I looked for the biaxial strain in the (111) plane that brings the maximum zone-centre phonon frequency without LO shift of C (diamond) to 1345.01 cm⁻¹, within 2.00 cm⁻¹, using PBEsol in Quantum ESPRESSO 7.5 and trying one setting after another. I should add that I can only run the calculations at -1, -0.5, 0, +0.5 and +1 % and at nothing in between.

At 0 %, the first calculation came out at 1309.38 cm⁻¹. It was too low, and without a second point I had no idea which way to go, so I ran +1 % as well, giving 1304.82 cm⁻¹. That step went the wrong way, so I tried -0.5 %, on the other side, which gave 1326.81 cm⁻¹. This was in the right direction but still short, so I continued to -1 % and got 1343.92 cm⁻¹. Since this lies within the tolerance, the search was complete after four runs.

To keep things in one place, I have collected all of those runs below, in the order they were made.

| strain (%) | max. phonon at Γ, no LO shift (cm⁻¹) |
|---|---|
| 0 | 1309.38 |
| 1 | 1304.82 |
| -0.5 | 1326.81 |
| -1 | 1343.92 |